Which of 11 crystals of space group I-42m has a lattice parameter a within 0.0400 Å of 5.4924 Å? Candidates are calculated one by one with MS0 in VASP 6.6.1.

The following table gives the known mean atomic mass of each candidate.

| candidate | mean atomic mass (u) |
|---|---|
| NaInCd2Se4 | 85 |
| Au3PS4 | 94 |
| InAgHg2Te4 | 142 |
| BeAg2SnSe4 | 82 |
| Ag3PS4 | 60 |
| Li3PS4 | 23 |
| LiInCd2Se4 | 83 |
| Ga4GeSb2Te | 90 |
| TlAgHg2Te4 | 153 |
| ZrHf3O8 | 63 |
| Al4GeSb2Te | 69 |

The choice is guided by earlier results for crystals of space group I-42m: a larger lattice parameter a is mostly found where the mean atomic mass is higher.

The first calculation, for BeAg2SnSe4, yields a lattice parameter a of 5.5717 Å.

Since the value is above the target, a crystal with a lower mean atomic mass is chosen next. This is Al4GeSb2Te (69 u), which gives 6.0965 Å.

The value for Al4GeSb2Te went the wrong way, which shows that mean atomic mass does not fully determine the result. The search continues. To bring the value down, Ag3PS4 is calculated next, with a lower mean atomic mass of 60 u. It yields 5.6679 Å.

To bring the value down, Li3PS4 is calculated next, with a lower mean atomic mass of 23 u. It yields 5.5126 Å.

This is within the tolerance. The search ends after four runs with this crystal.